The goal is a density of 2.59 g/cm³ for Al6AsP5 (P3m1), give or take 0.01 g/cm³. The question is what biaxial strain in the (0001) plane gets there. We use PBEsol calculations in GPAW 26.7.0 to find out. Runs were possible at a fixed set of settings only. These were -1, 0, +1 and +2 %.

At +1 %, the calculation gives 2.55 g/cm³. It is known that stretching a crystal usually lowers its density. With the value too low, the search turns to -1 %. The result there is 2.63 g/cm³. Fitting a straight line to the last two runs gives about 0.0 %. So the next run is at 0 %. It gives 2.59 g/cm³. That is within the tolerance, and the search ends.